Finding the biaxial strain in its plane that gives SiGe2P3 (single layer) a target ionisation energy

Runs with PBE in GPAW 26.7.0 are used to find the biaxial strain in its plane at which the ionisation energy of SiGe2P3 (single layer) equals 5.709 eV within 0.007 eV. Calculations are available only at the following settings: 0, +1.5, +3 and +4.5 %.

A first calculation at 0 % yields 5.722 eV.

Starting at an extreme setting gave a value above the target. The remaining candidates therefore all lie on one side, and +1.5 % is tried next. The result is 5.687 eV. Neither 0 % nor +1.5 % gives a result within the tolerance, although the target of 5.709 eV falls between them and no setting lies in between. Of the two, 0 % comes closer, with 5.722 eV. A straight line through both results meets the target at roughly +0.6 %.